This search looks for the strain along a shortest lattice vector under uniaxial stress that brings the ionisation energy of Hf3TeSe5 (single layer) to 5.548 eV within 0.002 eV. All runs use LDA in GPAW. As input, the calculations used structures previously relaxed with PBE. The available settings are -1.6, -0.8, 0, +0.8 and +1.6 %, and runs at settings in between are not possible.

The search begins at 0 %, which gives 5.535 eV. As the value is below the target and the direction is not yet known, a run at +1.6 % follows. The result is 5.548 eV. Being within the tolerance, this result concludes the search.